This search looks for the biaxial strain in the (110) plane that brings the density of TiN (rock salt) to 5.499 g/cm³, within 0.020 g/cm³, using MACE-MPA-0 in MACE 0.3.16. Calculations are available at -1.5, 0, +1.5 and +3 % and at no other settings.

Run one is at 0 % and gives 5.392 g/cm³. Stretching a crystal usually lowers its density. With the current value too low, that points to -1.5 %, which gives 5.506 g/cm³. Target reached within the tolerance after two runs, so no further runs are needed.